Our question is simple to state: what strain along [001] under uniaxial stress brings the volume per atom of Ca3TeC (Pm-3m) to 24.531 Å³, to within 0.020 Å³? Calculations with PET-MAD-S 1.6 in UPET will tell us. Runs are available at -2.25, -1.5, -0.75 and 0 % and at no other settings.

A first calculation at 0 % yields 24.902 Å³.
The value so far is too high. We know that stretching a crystal usually gives it more volume, so the next setting to try is -1.5 %. It gives 24.661 Å³.
A straight line through the last two runs reaches the target at about -2.31 %. The nearest available setting is -2.25 %, which gives 24.545 Å³.
That result is close enough to 24.531 Å³, and we can stop.